## Searching crystals that contain tin for a target effective electron mass

The task is to find a crystal with an effective electron mass of 0.48 mₑ, within 0.02 mₑ, among 14 crystals that contain tin. Calculations run one by one with PBEsol in GPAW 26.7.0. Known band gaps from earlier calculations, listed by candidate:

```
candidate               band gap (eV)
SnSiO4 (Imm2)                   2.807
Ca2SnPbO6 (I4/m)                0.923
GeSnSe3S (P1)                   1.314
Cs2BaSnBr2Cl4 (I4/mmm)          3.060
ZrHfSn2O6 (R3m)                 2.657
ZrSi2GeSn2N8 (Pm)               1.364
TiSnO3 (Amm2)                   1.158
Hf2SiSnO8 (Imm2)                2.519
SnF2 (P2_12_12_1)               3.135
Si2Ge3Sn (C222_1)               0.361
SiSn3O8 (P3)                    2.346
ZrGe2SnO8 (C222)                2.130
SiSn3Se4S4 (P1)                 1.543
Si2SnO6 (C222)                  3.288
```

Known trend for crystals that contain tin: band gap and effective electron mass mostly rise together. The choice of candidates follows this.

Starting candidate: SnF2, with 0.66 mₑ.

The value is too high, so the search moves to a smaller band gap. Hf2SiSnO8 has 2.519 eV, and its result is 0.39 mₑ.

Linear estimate: band gap about 2.724 eV. Closest left: ZrHfSn2O6, at 2.657 eV. Value: 0.40 mₑ.

That is too low. Next comes a crystal with a larger band gap: Cs2BaSnBr2Cl4, at 3.060 eV. It gives 0.49 mₑ.

This is the crystal that was looked for. The search ends here.